A search among crystals that contain mercury for a crystal with a given minimum direct gap

We look for a crystal among 14 crystals that contain mercury whose minimum direct gap is 2.338 eV, to within 0.080 eV. Each candidate is calculated separately with r2SCAN0, using VASP. Structural relaxation was done beforehand, with r2SCAN. For every candidate, the mean atomic mass is known beforehand. It is given in the following table.

| candidate | structure | mean atomic mass (u) |
|---|---|---|
| CuAgHgSnTe4 | I-4 | 125.14 |
| Hg5TeS4 | I-4m2 | 125.88 |
| ZnHg3Se2S2 | P3m1 | 111.15 |
| HgTe | zinc blende | 164.09 |
| Li2HgSiTe4 | I-42m | 94.12 |
| Cu2HgSiTe4 | I-42m | 108.27 |
| HgS | zinc blende | 116.33 |
| Ag2HgSiTe4 | I-42m | 119.35 |
| Cu2HgSnSeS3 | Cm | 77.69 |
| HfCu2HgSeS3 | Cm | 85.17 |
| Hg5PbSe3S3 | Cm | 128.60 |
| Au2HgSiTe4 | I-42m | 141.63 |
| TiCu2HgS4 | I-42m | 62.97 |
| MgHg2O3 | P3m1 | 78.91 |

Earlier results for crystals that contain mercury show that those with a higher mean atomic mass mostly have a smaller minimum direct gap. This guides the choice of the next candidate. We begin with CuAgHgSnTe4. Result: 0.979 eV. Too low. The next candidate should have a lower mean atomic mass, so we take Cu2HgSnSeS3, whose mean atomic mass is 77.69 u. Result: 1.405 eV. The value falls short of the target. A candidate with a lower mean atomic mass is TiCu2HgS4 (62.97 u), and its result is 2.277 eV. The search is complete: this is the crystal we were after, found after three runs.